### Search for the biaxial strain in the (001) plane at which RuOsB4 (Pmm2) reaches a target strain normal to the plane

For RuOsB4 (Pmm2), the biaxial strain in the (001) plane is varied until the strain normal to the plane comes within 0.08 % of 0.74 %, with each setting calculated in the unnamed code at the PBEsol level. The available settings are limited to -2, -1, +1 and +2 %, and no runs are possible at other values.

The search is started at -1 %, where 0.39 % is found. The next setting is -2 %, since the value so far is too low and a crystal that is stretched in a plane usually gets thinner across it. The run with -2 % returns 0.79 %.

This is within the tolerance around the target of 0.74 %, and the search is ended after two runs. Interpolating between the calculated points, the setting for exactly 0.74 % is estimated to be about -1.88 %.